This run series determines the pressure at which the band gap of NaI (rock salt) reaches 5.76 eV, within 0.01 eV. Each run is a G0W0@PBE calculation in ABINIT 10.8.3. The structures used here come from a prior relaxation with PBEsol. Only the settings 0, 0.5, 1, 1.5 and 2 GPa are available for runs.

The search starts at 0 GPa. The result is 5.64 eV.

An extreme setting was used first. Its result is too low. This leaves the settings on one side only. The workflow selects 1 GPa from them and obtains 5.76 eV.

The result is close enough to the target. The search finishes after two runs.